## WMoS4 (P-6m2): the strain along [11-20] under uniaxial stress that gives a wanted uniaxial stress

At which strain along [11-20] under uniaxial stress does the uniaxial stress of WMoS4 (P-6m2) reach 3.6 GPa, within 0.4 GPa? Calculations with GFN1-xTB in tblite 0.8.0 answer this. The possible settings are -2.4, -1.2, +1.2 and +2.4 %, and no others.

At +1.2 %, the starting value is 1.9 GPa.
With the value too low and given that more stretching needs more tensile stress, the search continues at +2.4 %: 3.6 GPa.
After two runs, +2.4 % gives 3.6 GPa, which meets the target.